## Finding the biaxial strain in the (111) plane that gives AlAs (zinc blende) a target volume per atom

This search asks at which biaxial strain in the (111) plane the volume per atom of AlAs (zinc blende) reaches 22.33 Å³, within 0.06 Å³. PBEsol+D4 calculations in the unnamed code answer it. Runs exist only at the following settings: -2, -1, 0, +1 and +2 %.

Starting at 0 %, the calculation gives 22.45 Å³. So far the result is too high. Because stretching a crystal usually gives it more volume, the next run uses -1 % and obtains 22.13 Å³. Between -1 % and 0 % the result passes the target of 22.33 Å³, but both values stay outside the tolerance and no further setting is available. The best result is 22.45 Å³, at 0 %. A straight line through the two results reaches the target at about -0.4 %.